Our target is a volume per atom of 19.533 Å³ for Cs2LiMnC6N6 (Fm-3m), within 0.004 Å³. We vary the strain along [110] under uniaxial stress and calculate each setting with SevenNet-0 in SevenNet. We treat the settings as a discrete list: -3, -2, -1 and 0 %. A run at any value outside this list is not possible.

At 0 %, our first run yields 19.541 Å³. So far the result is too high. We know that stretching a crystal usually gives it more volume. This points us to -2 %, and the run there gives 19.491 Å³.

Between -2 % and 0 % the value crosses the target, so -1 % comes next. It yields 19.530 Å³. That value lies close enough to the target, 19.533 Å³, and we stop after three runs. Exactly 19.533 Å³ corresponds, by interpolation between the runs, to about -0.73 %.